# Finding a crystal with a chosen density among crystals of space group P2/m

In this example we had 10 crystals of space group P2/m and wanted to find one with a density of 7.8 g/cm³, within 0.3 g/cm³. We calculated the density with PBEsol in GPAW 26.7.0, one candidate at a time.

We already had the mean atomic mass of all candidates, as shown in the table below.

| candidate | mean atomic mass (u) |
|---|---|
| TiNbV2O8 | 30.9 |
| NaMgHI2 | 60.4 |
| VCuI2F | 77.5 |
| AlWMo2 | 100.7 |
| Al7Co5Pt2 | 62.4 |
| ReW3 | 184.4 |
| NbVAs2Cl2 | 60.8 |
| Al2Cu | 39.2 |
| HfCrMo2 | 105.6 |
| TaNbC | 95.3 |

Our choice was guided by earlier results for crystals of space group P2/m. In those, a higher mean atomic mass had mostly come with a higher density. We began with Al7Co5Pt2 and obtained a density of 8.5 g/cm³. The result was above the target. We therefore picked NaMgHI2, with a lower mean atomic mass of 60.4 u, and got 3.9 g/cm³. We were below the target. Following the rule of thumb, we tried NbVAs2Cl2, whose mean atomic mass of 60.8 u is higher. The result was 5.3 g/cm³. This search did not find a crystal, and it is worth seeing why it stopped. The results so far, read through the search rule, placed the wanted mean atomic mass between 60.8 u and 62.4 u, and no untried candidate lay in that range. The closest one was Al7Co5Pt2, with 8.5 g/cm³. In total the search took three runs.